This search looks for the biaxial strain in the (001) plane at which the elastic constant C33 of BAsO4 (I-4) equals 100 GPa within 1 GPa. Each run is a PBEsol calculation in Quantum ESPRESSO. Runs are possible at 0, +0.5, +1 and +1.5 %, and at no settings outside this list.

My first run is at 0 % and gives 106 GPa. Because the first run, at the end of the range, gave a value that was too high, I could only move in one direction. I chose +0.5 % and obtained 103 GPa.

A straight line through the last two runs reaches the target at about +1.00 %. The nearest available setting is +1 %, which gives 100 GPa. With 100 GPa at +1 %, the target of 100 GPa is reached within tolerance after three runs.

Below is the full list of runs described above, from first to last.

| strain (%) | C33 (GPa) |
|---|---|
| 0 | 106 |
| 0.5 | 103 |
| 1 | 100 |